# Finding the biaxial strain in the (001) plane that gives Ga2AsP (Pmn2_1) the wanted mean nearest-neighbour distance

The goal is a mean nearest-neighbour distance of 2.415 Å for Ga2AsP (Pmn2_1), with a tolerance of 0.002 Å, and the setting we vary is the biaxial strain in the (001) plane. Each run is a PET-OMat-S calculation in UPET. The set of possible runs is limited to -2, -1, 0, +1 and +2 %.

We start at +2 % and get 2.424 Å. The current value is too high. It is known that stretching a crystal usually moves its atoms apart. Following that, the next setting is 0 %, with a result of 2.407 Å. A linear estimate from the last two points puts the target near +0.9 %. So we go to +1 %, the closest available setting, and get 2.416 Å. That meets the target of 2.415 Å within the tolerance. The search took three runs in total.